This page records a search among 14 crystals of four elements for a maximum zone-centre phonon frequency without LO shift of 299.1 cm⁻¹, within 10.0 cm⁻¹. Each candidate is calculated in turn with r2SCAN+D3(BJ) in VASP 6.6.1. For reference, volume per atom is listed below for all candidates, taken from calculations made earlier.

| candidate | structure | volume per atom (Å³) |
|---|---|---|
| Mg2Al2Te2S3 | P-3m1 | 23.8 |
| Mo2TeSeS2 | P3m1 | 20.2 |
| AlGaIn2Sb4 | Pmm2 | 31.6 |
| NbPtSe2S2 | P3m1 | 20.6 |
| HfPtSe2S2 | P3m1 | 22.3 |
| HfSnSe2S2 | P3m1 | 24.1 |
| Al4TeSe2S | P3m1 | 25.5 |
| Al3BSb2As2 | Amm2 | 23.1 |
| H5C5N3O | P-1 | 9.1 |
| Ga3SbAsP | Imm2 | 23.4 |
| Bi4Te4SeS | P2/m | 32.4 |
| In3SbAsP | Imm2 | 29.2 |
| ZrTiSe2S2 | P3m1 | 22.3 |
| ZrPtSe2S2 | P3m1 | 22.0 |

Earlier results for crystals of four elements show that those with a larger volume per atom mostly have a lower maximum zone-centre phonon frequency without LO shift. This was used to guide the choice of candidates.

The first candidate is ZrTiSe2S2, for which 347.3 cm⁻¹ is obtained. The value lies above the target, and a candidate with a larger volume per atom is taken: Al3BSb2As2 (23.1 Å³), which gives 503.9 cm⁻¹. The result for Al3BSb2As2 moved away from the target, against the rule of thumb, so the volume per atom is not all that counts. The search is continued. With the result above the target, Mg2Al2Te2S3 is calculated next, as its volume per atom of 23.8 Å³ is larger. This yields 576.2 cm⁻¹. The rule of thumb is not followed by Mg2Al2Te2S3, whose result lies further from the target. Other factors than the volume per atom must play a part, and the search is continued. With the result above the target, Al4TeSe2S is calculated next, as its volume per atom of 25.5 Å³ is larger. This yields 465.8 cm⁻¹. The linear estimate from the last two results is a volume per atom of about 28.1 Å³. The remaining candidate nearest to that is In3SbAsP, at 29.2 Å³, and it gave 293.9 cm⁻¹. The search ends with In3SbAsP, where 293.9 cm⁻¹ is found, after five runs in all.